### Strain along [1-100] under uniaxial stress and the volume per atom of Sb2Te3 (R-3m): locating a target value

We want the volume per atom of Sb2Te3 (R-3m) to be 31.349 Å³, within 0.020 Å³. The question is which strain along [1-100] under uniaxial stress gives this. Calculations with LDA in CP2K answer it. A calculation is possible at -1.6, -0.8, 0, +0.8 and +1.6 %, but at no other setting.

We start at +0.8 %. The result is 31.439 Å³. We have a value that is too high. It is known that stretching a crystal usually gives it more volume. This points to 0 % as the next setting. That run gives 31.356 Å³. That is within the tolerance, and no further run is needed.